Using VASP with r2SCAN, I went through 10 crystals with the rock-salt structure that contain oxygen one at a time to find one with a Young's modulus of 144.3 GPa, within 8.0 GPa.

Here is the mean nearest-neighbour distance for each candidate, taken from earlier calculations.

```
candidate  mean nearest-neighbour distance (Å)
BeO                                     1.8122
SnO                                     2.5291
ZnO                                     2.1380
EuO                                     2.5184
MgO                                     2.0975
SrO                                     2.5847
NiO                                     2.0945
YO                                      2.3980
LaO                                     2.5715
CuO                                     2.0961
```

For crystals with the rock-salt structure that contain oxygen, previous results show the Young's modulus is mostly lower where the mean nearest-neighbour distance is larger. We use this to pick the next candidate. Starting with NiO, the calculated Young's modulus is 257.8 GPa. Too high. Going to a larger mean nearest-neighbour distance, I picked EuO (2.5184 Å), which gives 158.7 GPa. A straight line through the last two results puts the target at a mean nearest-neighbour distance of about 2.5800 Å. Among the remaining candidates, SrO comes nearest, at 2.5847 Å. It gives 148.8 GPa. So this crystal is the one, and no further candidates need checking.